**Searching for a wanted band gap across crystals of space group R3 that contain oxygen**

Our goal is a crystal with a band gap of 4.7 eV, within 0.1 eV, chosen from 11 crystals of space group R3 that contain oxygen. The calculations use r2SCAN in VASP, and we run them for one candidate at a time. These calculations did not relax the structures themselves. The structures had already been relaxed with LDA.

We already know the mean atomic mass of every candidate. It is shown in the table below.

```
candidate  mean atomic mass (u)
Li2TaSbO6                 41.26
MgZnSi2O6                 24.18
HfTiMn2O6                 43.22
MgZnSn2O6                 42.31
MgTiBi2O6                 58.61
ScAlBi2O6                 58.59
Li2NbOsO6                 39.30
AlGa2InO6                 37.72
Mg2GeSnO6                 33.59
MgZnGe2O6                 33.09
Sc2AlInO6                 32.77
```

Among crystals of space group R3 that contain oxygen, a higher mean atomic mass mostly goes together with a smaller band gap, as earlier results show. This gives us a useful hint for choosing the next candidate.

To begin, we calculate ScAlBi2O6 and obtain a band gap of 3.4 eV.

Too low. So the next pick has a lower mean atomic mass. HfTiMn2O6, with 43.22 u, gives 1.2 eV.

Here the rule of thumb fails: HfTiMn2O6 takes us away from the target. The mean atomic mass is a useful guide, but not the only thing that counts. We go on to the next step. Since the value is too low, a crystal with a lower mean atomic mass is chosen next. This is MgZnSi2O6, with 24.18 u, and it gives 5.7 eV.

The result is above the target. Moving to a higher mean atomic mass leads to Sc2AlInO6, whose mean atomic mass is 32.77 u. The calculation gives 4.7 eV.

This lies close enough to 4.7 eV, so the search ends with this crystal after four runs.